Goal: a volume per atom of 14.6 Å³, within 0.7 Å³, among 11 crystals of space group R-3m. The volume per atom comes from PBE calculations in SIESTA, one candidate at a time.

The following table gives the known mean atomic mass for every candidate.

\begin{tabular}{lr}
\hline
candidate & mean atomic mass (u) \\
\hline
Lu & 175 \\
ZnPd & 86 \\
MgZrH6 & 15 \\
SrCa3O4 & 34 \\
NaAg4Bi2 & 125 \\
La2AgAu4Pb & 173 \\
HfTiO4 & 48 \\
YTlS2 & 89 \\
ZrHfO4 & 56 \\
GaHg2PtPb2 & 180 \\
ZrTi6N7 & 34 \\
\hline
\end{tabular}

For crystals of space group R-3m, those whose mean atomic mass is higher have mostly had a volume per atom that is larger as well, according to earlier results. That guides which candidate comes next.

The calculation for NaAg4Bi2, the first candidate, gives 23.4 Å³.

Above target. The next choice is ZrHfO4, with a lower mean atomic mass of 56 u, giving 11.1 Å³.

The last two results, on a straight line, call for a mean atomic mass near 76 u. ZnPd comes closest with 86 u and gives 14.8 Å³.

That matches the target of 14.6 Å³, and the search stops after three runs.